The search covers 14 crystals of two elements. Target: a Drude plasma energy of 7.8 eV, tolerance 0.2 eV. Each candidate is calculated separately with r2SCAN+D3(BJ) in the unnamed plane-wave code.

Known volumes per atom of the candidates, from earlier calculations, are as follows.

\begin{tabular}{lrr}
\hline
candidate & structure & volume per atom (Å³) \\
\hline
ScB2 & P6/mmm & 9.92 \\
NbMo & Cmmm & 16.41 \\
ScP2 & P6/mmm & 16.24 \\
V2Sn & I4/mmm & 15.38 \\
V2Ga & I4/mmm & 13.44 \\
RuO2 & rutile & 10.33 \\
V2Al & I4/mmm & 13.75 \\
V2In & I4/mmm & 15.57 \\
ScC2 & P6/mmm & 8.24 \\
TaNb & Cmmm & 17.76 \\
IrO2 & rutile & 10.55 \\
AgPd3 & I4/mmm & 15.15 \\
NbW & Cmmm & 16.52 \\
AgAu3 & I4/mmm & 17.12 \\
\hline
\end{tabular}

Among crystals of two elements, volume per atom and Drude plasma energy mostly rise together in earlier results: a larger volume per atom goes with a higher Drude plasma energy. The search uses this.

IrO2 is calculated first. Its Drude plasma energy is 3.9 eV. Since the value falls short of the target, NbMo is chosen next for its larger volume per atom of 16.41 Å³. Result: 8.3 eV. From a straight line through the two latest results, the target corresponds to a volume per atom of about 15.74 Å³. The next candidate is V2In, at 15.57 Å³, with a result of 4.2 eV. Joining the last two results by a straight line gives a volume per atom of roughly 16.31 Å³ for the target. The closest candidate left is ScP2, with 16.24 Å³. It gives 7.9 eV. The target of 7.8 eV is met by this crystal, and the search stops here.